## Ga3Sb2P (P3m1): finding the strain along [11-20] under uniaxial stress that gives the wanted volume per atom

This report tracks a search: we vary the strain along [11-20] under uniaxial stress for Ga3Sb2P (P3m1) until its volume per atom reaches 25.673 Å³ within 0.020 Å³, calculating with PET-OMAD-S in UPET. At present the workflow accepts just the settings 0, +1, +2 and +3 %.

The first result is 25.542 Å³, at 0 %. The last run leaves the value too low. It is known that stretching a crystal usually gives it more volume. Accordingly, the next run takes +2 %, giving 25.776 Å³. By a linear estimate, the target lies at about +1.1 %. The run at +1 %, the nearest available setting, gives 25.659 Å³. The value is close enough to 25.673 Å³, so no further runs follow.